A wanted volume per atom and where to find it among crystals of space group P4/mmm

The question is which of 9 crystals of space group P4/mmm has a volume per atom of 28.44 Å³ within 1.00 Å³. To answer it, we calculate the volume per atom with PBE in VASP 6.6.1, taking the candidates one by one. To steer the search we use the mean atomic mass, which is already known for every candidate, as shown in the table below.

```
candidate,mean atomic mass (u)
MgTiF4,24.7
CaC,26.0
Nd3BeCl,95.4
Zr2CuSi2,60.4
ScSb2N3,55.1
Sr5AlO2,62.1
NiSi,43.4
YTaTe2I,130.4
AsI,100.9
```

Within crystals of space group P4/mmm, earlier results show that a larger volume per atom is mostly found together with a higher mean atomic mass, and we let this guide the choice.

1. The first candidate is MgTiF4, and the calculation gives a volume per atom of 10.74 Å³.
2. To raise the result, a candidate with a higher mean atomic mass is selected: AsI (100.9 u), giving 25.86 Å³.
3. As the last result is too low, we pick YTaTe2I, whose mean atomic mass of 130.4 u is higher, and find 39.45 Å³.

So the search comes to an end without finding the crystal. If the guiding rule holds, its mean atomic mass ought to lie between 100.9 u and 130.4 u, and the results gathered so far agree with that, but no candidate we have not yet tried has a mean atomic mass in this range. The closest value we obtained was 25.86 Å³, for AsI.